Target: an ionisation energy of 5.68 eV, within 0.07 eV, among 10 films that contain sulfur. Each candidate is calculated with PBEsol in the unnamed code, one after the other. Values of the band gap, known from earlier calculations, are available for every candidate:

| candidate | crystal structure | film | band gap (eV) |
|---|---|---|---|
| ZnGa2S4(101) | I-42m | 13.9 Å | 1.9 |
| Pt2TeSe2S(010) | Cm | 3.8 Å | 0.6 |
| Pb2SeS(10-10) | R-3m | 3.7 Å | 0.5 |
| GeSn4Te2S3(010) | R3m | 8.3 Å | 0.8 |
| Ag2SnSeS2(100) | Cmc2_1 | 6.1 Å | 1.4 |
| ZnCd2S3(100) | C2 | 12.0 Å | 1.7 |
| MgHgS2(010) | Cm | 8.2 Å | 1.8 |
| Ag3AsS4(100) | Pmn2_1 | 3.9 Å | 1.4 |
| MgZnCd2S4(11-20) | P3m1 | 10.0 Å | 2.1 |
| CaSO4(001) | Cmcm | 10.5 Å | 5.6 |

In films that contain sulfur, the ionisation energy is mostly higher when the band gap is larger, as earlier results show. The search uses this trend to pick candidates.

1. Calculation of ZnCd2S3(100) comes first and gives 6.02 eV.
2. Since the value is above the target, a crystal with a smaller band gap is chosen next. This is Ag2SnSeS2(100), at 1.4 eV, and it gives 5.71 eV.

The result is close enough to the target, and the search stops at this crystal.